The density of Cu2AsCl (P3m1) should reach 6.07 g/cm³ within 0.02 g/cm³. The pressure is varied to find the point. Method: PBEsol, program: GPAW. Calculations can be done for 0, 1.5, 3 and 4.5 GPa and for no other settings.

First setting 0 GPa. The value comes out as 5.96 g/cm³. Pressure raises the density. The value so far is too low. So 3 GPa is tried next. It gives 6.18 g/cm³. A straight line through the last two runs reaches the target at about 1.5 GPa. The nearest available setting is 1.5 GPa. It gives 6.07 g/cm³. The target was 6.07 g/cm³. This result is within the tolerance. No further runs are needed.